We want to find which of 12 crystals that contain lead has a formation energy of −2.59 eV/atom, within 0.10 eV/atom. We calculate the formation energy for one candidate at a time with r2SCAN in the unnamed plane-wave code.

Each candidate's volume per atom is known from earlier calculations. The values are as follows.

```
candidate,structure,volume per atom (Å³)
Ge2SnPb2C,I-4m2,26.274
Ba2PbBiS6,C2/m,27.953
PbTiO3,I4/m,14.714
ScPb2SbO6,Fm-3m,13.316
Zr2CdPbS6,Pmm2,26.725
CoPb2,I4/mcm,20.650
Sr2TiPbO6,I4/m,13.249
La4Sn3PbO4,I4mm,23.679
HgPbAsBr,R3m,36.667
SnPb2Se3,P-3m1,28.770
SrHf2PbO6,I-42m,13.793
BeSnPb2Te4,P2/m,30.296
```

Earlier results for crystals that contain lead show that those with a larger volume per atom mostly have a higher formation energy. I use this to guide the choice.

1. We start with Zr2CdPbS6, whose formation energy comes out at −1.15 eV/atom.
2. With the result above the target, we turn to a smaller volume per atom. The candidate PbTiO3 has a volume per atom of 14.714 Å³ and gives −2.55 eV/atom.

That is close enough to −2.59 eV/atom, and the search ends with this crystal.